At which share of Pb replaced by Sn does the volume per atom of PbTe (rock salt) come to 34.8 Å³, within 0.1 Å³? Runs with rVV10+SOC in the unnamed plane-wave code were made to find out. Only the settings 0, 25, 50, 75 and 100 % were available for the runs.

The first run, at 75 %, gave 34.2 Å³. The value was too low. With only one run, the direction was unknown, so a second run followed at 50 %, giving 34.8 Å³. This was within the tolerance, and the search ended after two runs.